For BiSb3Te6 (single layer), I need the share of Te replaced by Se that brings the lattice parameter a to 4.037 Å, within 0.008 Å. The runs use PBEsol in VASP. I have no settings other than 0, 33.3, 50, 83.3 and 100 % to work with.

First run, at 100 %: 4.023 Å. I started at one end of the available settings and the value was too low. Every remaining setting lies on one side. With 50 % the value is 4.143 Å. The target sits between the results at 50 % and 100 %. So I run 83.3 %. Result: 4.063 Å. No setting meets the tolerance. The target lies between the results of 83.3 % and 100 %, but neither is close enough. The closer one is 100 %, with 4.023 Å. A straight line between the two results reaches 4.037 Å at about 94 %.